### Tuning the mean nearest-neighbour distance of Sn4TeSe2S5 (Cm) through the biaxial strain in the (001) plane

The aim is to find the biaxial strain in the (001) plane at which Sn4TeSe2S5 (Cm) has a mean nearest-neighbour distance of 2.6340 Å, to within 0.0005 Å. The runs use PBEsol in VASP 6.6.1. The choice is limited to 0, +0.75, +1.5 and +2.25 %. Settings in between can't be run.

Run one is at 0 % and yields 2.6269 Å.

The value so far is too low. Since stretching a crystal usually moves its atoms apart, the next setting to try is +1.5 %. It gives 2.6342 Å.

That is within the tolerance, so the search stops here.